The question here is at which biaxial strain in the (0001) plane the in-plane stress of Al2AsP (R3m) comes to -4.6 GPa, to within 0.4 GPa. Calculations with WC in GPAW are used to find it. We are restricted here to a fixed set of settings, namely -2.4, -1.2, +1.2 and +2.4 %.

At +1.2 %, the first calculation yields 2.0 GPa. We know that more stretching needs more tensile stress. With the current value too high, this points to -2.4 % as the next setting, and the run there gives -4.4 GPa. With this, the target of -4.6 GPa is met within the tolerance, and we stop.